## Locating a wanted band gap among crystals of space group C2

The band gap of 14 crystals of space group C2 is calculated one by one with WC in GPAW 26.7.0 until one comes within 0.2 eV of 1.2 eV. The crystal structures had been relaxed with r2SCAN before these calculations. The following table lists the candidates and their mean atomic masses, which are already known.

```
candidate   mean atomic mass (u)
AlGa3Cd2S8                 51.25
In3As2P                    87.55
Al3GaCd2S8                 45.14
LuYSi2O7                   39.28
Ti5NbC2N2                  38.43
GeSn3S8                    57.10
GaWP                       94.85
Hf3Si3N8                   52.27
HfTiSi2Ge2                 71.30
TaNb3P4                    72.95
Si2SnO6                    30.10
Si4GeSnO12                 27.54
LuScSi2O7                  35.28
ZrTiSi2Ge2                 56.75
```

Since earlier results for crystals of space group C2 show that those with a higher mean atomic mass mostly have a smaller band gap, the mean atomic mass of each candidate offered a guide to where its band gap would lie.

The first candidate is Al3GaCd2S8, and its band gap comes out as 2.5 eV.

The result lies above the target. The next candidate therefore has a higher mean atomic mass: GeSn3S8, at 57.10 u, which gives 2.0 eV.

The last two results, joined by a straight line, point to a mean atomic mass of about 76.24 u. Running TaNb3P4 (72.95 u), the nearest remaining, gives 0.0 eV.

The result lies below the target. The next candidate therefore has a lower mean atomic mass: HfTiSi2Ge2, at 71.30 u, which gives 0.0 eV.

Taken together, the results so far and the rule that guided the search place the mean atomic mass of the wanted crystal between 57.10 u and 71.30 u. None of the candidates still untried falls within that interval, so the search ends here after four runs. The closest result was that of GeSn3S8, at 2.0 eV.